## Finding the strain along [11-20] under uniaxial stress that gives SiO2 (P3_221) a chosen volume per atom

Our goal: tune the strain along [11-20] under uniaxial stress until the volume per atom of SiO2 (P3_221) comes to 12.494 Å³, to within 0.010 Å³. Each run is a non-SCC DFTB calculation done in DFTB+ 25.1. Keep in mind that runs are possible only at -1, 0, +1 and +2 %, and at no other setting.

The first run is at +1 %, and it gives 12.395 Å³.

The result is too low. It helps to recall that stretching a crystal usually gives it more volume. Following that, we try +2 %, which gives 12.489 Å³.

That falls within the tolerance, so we are done.